Exercise: setting the in-plane stress of Li2TaNbO6 (R3) by changing the biaxial strain in the (0001) plane

Here the task is to tune the biaxial strain in the (0001) plane until the in-plane stress of Li2TaNbO6 (R3) is 3.533 GPa, within 0.400 GPa. The runs are done with PET-MAD-S 1.6 in UPET. In this exercise, calculations are limited to -1.6, -0.8, +0.8 and +1.6 %.

We start at -1.6 % and get -3.608 GPa. We move to -0.8 %, since the value so far is too low and more stretching needs more tensile stress. This run gives -1.684 GPa. A linear estimate based on the last two runs points to about +1.37 %. We take the nearest available setting, +1.6 %, which gives 3.410 GPa. That is close enough to the target of 3.533 GPa, and we stop after three runs.

Here are all of these runs together, in the order we carried them out.

```
strain (%)  in-plane stress (GPa)
-1.6                       -3.608
-0.8                       -1.684
1.6                         3.410
```